The goal is to find the thickness of a film with (001) faces at which the surface energy of NiSi (P2_13) comes to 0.85 J/m², give or take 0.01 J/m². The tool for this is PBE, run in CP2K. Runs were possible at a fixed set of values, namely 4.5, 6.8, 9 and 11.3 Å.

A first run at 4.5 Å returns 0.97 J/m².

Starting at one end of the range gave a value above the target. The search can now only go in one direction. It continues with 6.8 Å. The result there is 0.90 J/m².

The step helped, but it fell short. We go further, to 9 Å. There the value is 0.87 J/m².

That was the right direction, just too short a step. So we push on to 11.3 Å. The result is 0.85 J/m².

This meets the target closely enough, and the search ends.

The runs are gathered in the table that follows. Their order matches the order in which they were made.

| thickness (Å) | surface energy (J/m²) |
|---|---|
| 4.5 | 0.97 |
| 6.8 | 0.90 |
| 9 | 0.87 |
| 11.3 | 0.85 |